### The elastic constant C44 of crystals with the zinc-blende structure: locating a chosen value

To find which of 9 crystals with the zinc-blende structure reaches an elastic constant C44 of 52 GPa within 2 GPa, calculations with PBE+D3 in CP2K 2026.2 are made candidate by candidate. For each candidate, earlier calculations give the mean nearest-neighbour distance shown in the table.

```
candidate  mean nearest-neighbour distance (Å)
AlAs                                     2.469
InP                                      2.571
InN                                      2.185
CdSe                                     2.656
CuBr                                     2.442
GaBi                                     2.776
GaAs                                     2.481
BAs                                      2.076
AgBr                                     2.687
```

The choice is guided by earlier results for crystals with the zinc-blende structure: in these, a larger mean nearest-neighbour distance mostly comes with a lower elastic constant C44.

1. First comes BAs, with an elastic constant C44 of 147 GPa.
2. That is too high, so a crystal with a larger mean nearest-neighbour distance comes next: InP, whose mean nearest-neighbour distance is 2.571 Å. It gives 41 GPa.
3. A straight line through the last two results puts the target at a mean nearest-neighbour distance of about 2.520 Å. Of those left, GaAs comes nearest (2.481 Å), and it gives 52 GPa.

The crystal thus meets the target within the tolerance, and the search ended.